Exercise: which of 15 crystals that contain nitrogen has a Debye temperature of 801 K, within 10 K? The Debye temperature is calculated with MACE-MPA-0+D3(BJ) in MACE 0.3.16, one candidate at a time.

From earlier calculations, the candidates have the following values of volume per atom.

| candidate | structure | volume per atom (Å³) |
|---|---|---|
| SiGe2PbN4O2 | P1 | 14.492 |
| Y2Sc2AlN5 | C2/m | 11.963 |
| Li3NO4 | Pnma | 9.178 |
| YScInN3 | Imm2 | 12.765 |
| YSc2Al2N5 | R3m | 10.641 |
| Al5GaN6 | P31m | 10.601 |
| BaSr2Si6N2O12 | P-3 | 13.162 |
| Sc7AlN8 | Fmm2 | 12.693 |
| Hf5SiN8 | R-3m | 12.147 |
| Y2Sc3GaN6 | Cm | 12.122 |
| Ga2InN3 | Imm2 | 12.657 |
| YScAlN3 | P3m1 | 11.250 |
| Ca2SiGeN4 | I-4 | 12.478 |
| YSc9Ga2N12 | C2/m | 11.215 |
| SrLi4N2 | I4_1/amd | 13.198 |

Guide: in earlier results for crystals that contain nitrogen, the Debye temperature is mostly lower where the volume per atom is larger.

1. First, Sc7AlN8. Its Debye temperature comes out as 648 K.
2. This is too low, so a crystal with a smaller volume per atom comes next: YScAlN3, with a volume per atom of 11.250 Å³. It gives 727 K.
3. To bring the value up, we choose a smaller volume per atom. Al5GaN6 has 10.601 Å³ and gives 802 K.

This crystal meets the tolerance and ends the search.